The question here is what share of K replaced by Li brings the longitudinal speed of sound of KI (rock salt) to 2.821 km/s, to within 0.030 km/s. Calculations with PBEsol in VASP answer it. The runs are limited to the following settings: 0, 25, 50, 75 and 100 %.

At 0 % the result is 2.520 km/s. The value from the first run is too low, and that run used the end setting of the range. So the only settings worth trying are on the opposite side. With 50 % the result is 2.741 km/s.

The last two runs, joined by a straight line, hit the target at roughly 68 %. 75 % is the nearest setting I can use, and it gives 2.909 km/s. No setting hits the target. 50 % and 75 % are neighbours and their results bracket 2.821 km/s, yet both fall outside the tolerance. Best of the two is 50 % at 2.741 km/s. Interpolating linearly, the target would be reached near 62 %.